We seek the biaxial strain in the (001) plane at which V3Si (Pm-3n) has a volume per atom of 12.855 Å³, within 0.030 Å³. The answer comes from MACE-MPA-0 calculations in MACE 0.3.16. Only the settings -2, -1, 0, +1 and +2 % are available for runs.

At −2 %, the first run yields 12.389 Å³. A value that is too low calls for a change of setting. Since stretching a crystal usually gives it more volume, the change went toward 0 %. This gave 12.692 Å³. The last two runs suggest, on a straight line, about +1.1 %. So the next run is at +1 %, the nearest setting. It gives 12.844 Å³. This is close enough to the target of 12.855 Å³. The search stops here.